The question addressed here is the share of C replaced by B needed for the lattice parameter a of WMoC2 (Pmm2) to reach 2.8590 Å within 0.0005 Å. It is answered by MACE-MPA-0 calculations run in MACE 0.3.16. Calculations are available only at 0, 6.25, 12.5 and 25 %.

At 25 %, the starting point, the value is 2.8699 Å. A value that is too high at the extreme setting of the range leaves only one direction open. The search continued with 12.5 % and obtained 2.8637 Å.

This moved toward the target without reaching it. Continuing in the same direction to 0 % gives 2.8590 Å. With this result inside the tolerance, the search is complete.